### Tuning the lattice parameter a of LiCuCl2 (P3m1) by share of Li replaced by Na

We seek the share of Li replaced by Na at which LiCuCl2 (P3m1) has a lattice parameter a of 4.0354 Å, to within 0.0090 Å. The lattice parameter a is calculated with PBE+U using VASP 6.6.1. Consider only 0, 33.3, 66.7 and 100 %, since runs at any other setting are not possible here.

At 33.3 %, the calculation yields 3.9662 Å. The value is below the target, and a single point gives no direction. We therefore try 0 %, which gives 3.8894 Å. A straight line through the last two runs reaches the target at about 63 %. The nearest available setting is 66.7 %, which gives 4.0301 Å. The value is accepted. In total, three runs were made.